Which of 13 crystals of space group I4/mmm has a density of 6.0 g/cm³, within 0.5 g/cm³? Calculations in the unnamed plane-wave code with PBEsol answer this, one candidate after another.

We know the mean atomic mass of each candidate in advance. The table shows these values.

| candidate | mean atomic mass (u) |
|---|---|
| HBr | 40 |
| H | 1 |
| ZrO2 | 41 |
| La3Ni2O7 | 54 |
| Fe2Si | 47 |
| MnAu2 | 150 |
| MgB2 | 15 |
| Ir | 192 |
| Cr3As | 58 |
| Ni11Si4 | 51 |
| O | 16 |
| Cu | 64 |
| Co | 59 |

For crystals of space group I4/mmm, earlier results link mean atomic mass and density. When the mean atomic mass is higher, the density is mostly higher as well. This guides the search. The search begins with La3Ni2O7, which gives 7.5 g/cm³. The value is too high. We therefore choose a crystal with a lower mean atomic mass. That crystal is HBr, with 40 u. It gives 2.7 g/cm³. A linear estimate suggests a mean atomic mass of about 50 u. No remaining candidate is closer to this than Ni11Si4, at 51 u. The calculation gives 7.8 g/cm³. This is above the target. A lower mean atomic mass should help. ZrO2 has a mean atomic mass of 41 u, and its result is 6.3 g/cm³. This value is close enough to 6.0 g/cm³. The search is complete after four runs.